At which share of Se replaced by Te does the density of states near the Fermi level of HfSe2 (CdI2 type) come to 0.184 states/eV per atom, within 0.005 states/eV per atom? This is answered with calculations using PBE+D3(BJ) in VASP. At settings other than 25, 50, 75 and 100 %, no runs could be done.

At 100 %, the first calculation gives 0.289 states/eV per atom. With the first run at the limit of the range and its value too high, only the settings on the far side were left to try. 75 % came next and gave 0.263 states/eV per atom. The last step was in the right direction but too short. Continuing to 50 % gives 0.224 states/eV per atom. The last two runs give a linear estimate of about 24 %. The nearest setting to this is 25 %, where the result is 0.182 states/eV per atom. This is within the tolerance, so the search ended after four runs.